# Looking for the biaxial strain in the (001) plane that gives Mg4ReN4 (P-43m) the wanted in-plane stress

This search looks for the biaxial strain in the (001) plane that brings the in-plane stress of Mg4ReN4 (P-43m) to -4.3 GPa (tolerance 0.8 GPa). Calculations use PBEsol in VASP 6.6.1. The available settings are limited to -3, -1.5, +1.5 and +3 %, and the answer must be sought among these.

We started at -3 % and got -8.5 GPa. -1.5 % is the next setting to try, since the current value is too low and more stretching needs more tensile stress. It comes out at -4.1 GPa. That is within the tolerance, so the search stops here after two runs. By interpolation between runs, -4.3 GPa exactly would sit at about -1.57 %.